Calculations with PET-OMat-S in UPET determine the share of Ni replaced by Co at which AlNi (CsCl type) has a mean nearest-neighbour distance of 2.4987 Å, to within 0.0010 Å. The available settings are limited to 0, 33.3, 66.7 and 100 %.

First run, at 66.7 %: 2.4702 Å. Below target, direction not yet known. A second run at 0 % yields 2.4991 Å. This is within tolerance. The search ends. The interpolated setting for exactly 2.4987 Å is about 0.9 %.